Which of 15 crystals that contain aluminium reaches a volume per atom of 19.8 Å³, within 0.8 Å³? To answer this, I computed the volume per atom of one candidate at a time with optPBE-vdW in VASP 6.6.1. The mean atomic mass of each candidate is already known and is listed in the table below.

```json
[
  {"candidate": "Ti6AlNi", "structure": "Pm-3", "mean atomic mass (u)": 46.6},
  {"candidate": "Al5InP6", "structure": "C222", "mean atomic mass (u)": 36.3},
  {"candidate": "Al3SbAsP", "structure": "Cm", "mean atomic mass (u)": 51.4},
  {"candidate": "Al3Ni2", "structure": "P-3m1", "mean atomic mass (u)": 39.7},
  {"candidate": "Zn2AlAuTe4", "structure": "I-42m", "mean atomic mass (u)": 108.1},
  {"candidate": "Sc3AlN4", "structure": "Amm2", "mean atomic mass (u)": 27.2},
  {"candidate": "AlN", "structure": "P4_2/mnm", "mean atomic mass (u)": 20.5},
  {"candidate": "Al3NiIrRu", "structure": "P3m1", "mean atomic mass (u)": 72.2},
  {"candidate": "ZnAlSbSe", "structure": "R3m", "mean atomic mass (u)": 73.3},
  {"candidate": "Al2BAs3", "structure": "Imm2", "mean atomic mass (u)": 48.3},
  {"candidate": "ZnAlSeN", "structure": "R3m", "mean atomic mass (u)": 46.3},
  {"candidate": "NbAlO4", "structure": "P2_12_12", "mean atomic mass (u)": 30.6},
  {"candidate": "MnAl2", "structure": "P4/mmm", "mean atomic mass (u)": 36.3},
  {"candidate": "AlWS4", "structure": "Cmmm", "mean atomic mass (u)": 56.5},
  {"candidate": "AlAgTe2", "structure": "I-42d", "mean atomic mass (u)": 97.5}
]
```

Among crystals that contain aluminium, a higher mean atomic mass has in earlier calculations mostly gone together with a larger volume per atom, and I relied on this to choose the next candidate.

I began with NbAlO4 and found a volume per atom of 10.4 Å³.

Since the result is below the target, the next candidate was ZnAlSbSe, with a higher mean atomic mass of 73.3 u. This gave 27.4 Å³.

A linear estimate from the last two results places the target near a mean atomic mass of 54.2 u. The nearest remaining candidate is AlWS4, with 56.5 u, which gave 19.5 Å³.

This agrees with 19.8 Å³ within the tolerance, so no further candidates needed to be examined.